### Choosing among crystals that contain selenium by their minimum direct gaps

Problem: find a crystal among 9 crystals that contain selenium with a minimum direct gap of 1.152 eV, within 0.080 eV. Method: calculate the minimum direct gap with revPBE+D3(BJ) in GPAW, candidate by candidate. From earlier calculations we know the volume per atom of each candidate. These values are collected below.

```
candidate          volume per atom (Å³)
Ga2SeS (P-6m2)                     22.5
Ga2TeSe (R3m)                      26.4
GaInSe2 (R3m)                      26.0
Ga4SeS3 (P3m1)                     21.9
MgCdSe2 (I-42d)                    26.6
Be4SeS3 (P-43m)                    14.4
SnSe2 (CdI2 type)                  24.7
Al4Se3S (P3m1)                     23.0
Al4SeS3 (P3m1)                     21.5
```

For crystals that contain selenium, earlier results show that volume per atom and minimum direct gap mostly move in opposite directions: a larger volume per atom usually means a smaller minimum direct gap. The choice follows from this.

The search starts with GaInSe2, which gives 0.422 eV. The value falls short of the target, which points to a crystal with a smaller volume per atom. Ga2SeS has 22.5 Å³, and its calculation gives 1.032 eV. The linear estimate from the last two results is a volume per atom of about 21.8 Å³. Of the crystals left, Ga4SeS3, at 21.9 Å³, is nearest, and it gives 1.388 eV. Across three runs, no crystal was found that meets the requirement. The reasoning is as follows: the rule and the results gathered so far point to a volume per atom between 21.9 Å³ and 22.5 Å³, but none of the candidates still untried has a value in that window. The closest result was obtained for Ga2SeS, namely 1.032 eV.